Calculations with GLLB-SC, performed in GPAW, are used to find the biaxial strain in the (0001) plane that brings the effective electron mass of W2Mo2Se5S3 (P3m1) to 0.51 mₑ within 0.01 mₑ. Structural relaxation was carried out with PBE+D3(BJ) before the calculations reported here. The set of settings for which runs are possible is limited to -3, -2, -1 and 0 %.

Starting at −3 %, the calculation yields 0.48 mₑ. A value that was too low was obtained at the extreme setting used first, so that only one side of the range was left to be searched. The calculation with −2 % gave 0.51 mₑ. The result therefore agrees with the target of 0.51 mₑ within the tolerance, so no further runs were made. In total, two runs were required.